**Selecting from crystals that contain boron by density**

Using CHGNet 0.3.0 in the chgnet package, we calculate the density of 10 crystals that contain boron one after the other until one reaches 10.1 g/cm³ within 0.2 g/cm³. The following table lists the mean atomic mass of each candidate, which is known beforehand.

| candidate | mean atomic mass (u) |
|---|---|
| AlIn4BN6 (P3m1) | 48 |
| YB2 (P6/mmm) | 37 |
| AlFe2B2 (Cmmm) | 32 |
| AlGaB4N6 (Pm) | 19 |
| Y3ReB7 (Cmcm) | 48 |
| CeRh3B (Pm-3m) | 92 |
| Ga2BAs3 (P3m1) | 63 |
| TaB (rock salt) | 96 |
| Al2BN3 (P3m1) | 18 |
| FeCoB2 (Pmn2_1) | 34 |

For crystals that contain boron, previous results indicate that mean atomic mass and density mostly rise together, so that a higher mean atomic mass points to a higher density. This serves as a guide in the search.

We begin with Y3ReB7, which gives 6.7 g/cm³. Too low a value calls for a higher mean atomic mass. With 92 u, CeRh3B fits, and its calculation yields 10.0 g/cm³. This crystal matches the target 10.1 g/cm³ and ends the search after two runs.